Sought: a crystal, out of 11 crystals that contain germanium, whose minimum direct gap is within 0.08 eV of 7.06 eV. Method: PBE0. Program: VASP. One candidate per run. All structures had been relaxed with r2SCAN before these calculations. Known mean atomic mass of the candidates:

```
candidate      structure  mean atomic mass (u)
TiPdGe      half-Heusler                 75.64
HfSi2GeO8           P3m1                 36.27
GeSnO4              P312                 42.56
Y4HfGe3O14          R-3m                 44.36
Zr2TiGeO8             Cm                 35.91
HfGeO4              C2/m                 52.52
TiSi2GeO8           P3m1                 25.39
Si2GeSnO8             C2                 31.29
HfGeO4              P312                 52.52
SiGeO4              P312                 27.45
ZrSi2GeO8           P3m1                 29.00
```

Among crystals that contain germanium, a higher mean atomic mass mostly goes with a smaller minimum direct gap, according to earlier results. The choice of the next candidate follows this trend.

1. Zr2TiGeO8 is taken first. Result: 5.92 eV.
2. The result is too low. TiSi2GeO8, with a lower mean atomic mass of 25.39 u, follows and gives 7.04 eV.

With a deviation from 7.06 eV inside the tolerance, this crystal is the one sought.